Picking out one of the crystals that contain magnesium with a given effective hole mass

Which of these 9 crystals that contain magnesium has an effective hole mass of 0.23 mₑ, give or take 0.04 mₑ? We go through them one by one, computing the effective hole mass with LDA in GPAW 26.7.0. From earlier calculations we already know the band gap of each candidate, which is listed here:

| candidate | structure | band gap (eV) |
|---|---|---|
| Mg3PbSe4 | P-43m | 1.24 |
| SrCaMg4Sb4 | C2/m | 0.76 |
| Mg2PtO4 | Imma | 1.04 |
| BaMg2BiAs | C2/m | 0.60 |
| CaMgO2 | R-3m | 4.29 |
| Mg8SeS7 | P3m1 | 2.70 |
| Mg4ZnHgO6 | P-3m1 | 1.29 |
| CaMgCdSb2 | P3m1 | 0.56 |
| MgPbS2 | R3m | 1.03 |

Among earlier results for crystals that contain magnesium, those with a larger band gap mostly have a larger effective hole mass, so that is what guides the choice here.

First up is CaMgCdSb2, which gives 0.17 mₑ.

Since that is too low, BaMg2BiAs, with a larger band gap of 0.60 eV, is next. Result: 0.17 mₑ.

The value is too low. The next choice is therefore SrCaMg4Sb4, which has a larger band gap of 0.76 eV, and its result is 0.21 mₑ.

This is the one we wanted, and the search ends after three runs.